Which biaxial strain in its plane brings NiO (single layer) to the target maximum atomic spin moment?

We want the biaxial strain in its plane that brings the maximum atomic spin moment of NiO (single layer) to 0.899 μB, allowing 0.004 μB either way. Calculations with PBE in FLEUR settle this. The crystal structures used here had been relaxed beforehand with PBEsol. We can only run the calculation at -1.5, -0.75, 0, +0.75 and +1.5 %.

At 0 %, the first run gives 0.857 μB.

We are below the target but do not yet know which way to go, so we also run at -1.5 %. That gives 0.814 μB.

Drawing a straight line through the last two results puts the target at about +1.47 %. We run at +1.5 %, the closest setting available, and get 0.897 μB.

That is inside the tolerance for a target of 0.899 μB, so we stop after three runs.